The mean nearest-neighbour distance of crystals that contain phosphorus: picking a crystal that meets a target

The task: among 10 crystals that contain phosphorus, find one with a mean nearest-neighbour distance of 2.540 Å, give or take 0.020 Å. Each candidate is calculated separately with PET-OMAD-S, using UPET. For every candidate the mean atomic mass is already known. Here it is:

| candidate | structure | mean atomic mass (u) |
|---|---|---|
| Al3AsPN | Imm2 | 33.47 |
| Al6As2PN3 | Cm | 32.06 |
| In4SiPbP4 | Amm2 | 81.85 |
| Nb2AsP | Cm | 72.93 |
| Na2CuPS4 | I-4 | 33.59 |
| MoPN3 | Amm2 | 33.79 |
| Ta3NbP4 | C2 | 94.96 |
| Nb4AsP3 | Pmm2 | 67.43 |
| CdRuBiP | R3m | 113.36 |
| Ga5AsP4 | Cm | 54.74 |

This trend holds for crystals that contain phosphorus in earlier results: a higher mean atomic mass mostly comes with a larger mean nearest-neighbour distance. It helps us decide which candidate to try.

1. As a first try we take Ga5AsP4. The calculated mean nearest-neighbour distance is 2.361 Å.
2. Since the result is too low, Nb4AsP3 comes next. Its mean atomic mass of 67.43 u is higher. The calculation gives 2.529 Å.

So this crystal is the one we were looking for.